### Ba2ZrTiO6 (P4/mmm): matching a target change in volume per atom by varying the pressure

The task was to set the pressure so that Ba2ZrTiO6 (P4/mmm) had a change in volume per atom of −2.3 %, within 0.3 %. Calculations with PBEsol in Quantum ESPRESSO answered it. We could run the calculations at 4, 8, 12 and 16 GPa and at no other settings.

We started at 16 GPa. The result was −7.6 %. The first run sat at the edge of the available settings, and its value came out too low. That left one side to search. 8 GPa came next and gave −4.2 %. Fitting a straight line to the last two points gave about 3.5 GPa. At 4 GPa, the nearest available setting, the value was −2.2 %. The target was −2.3 %, and this result fell within the tolerance. The search ended.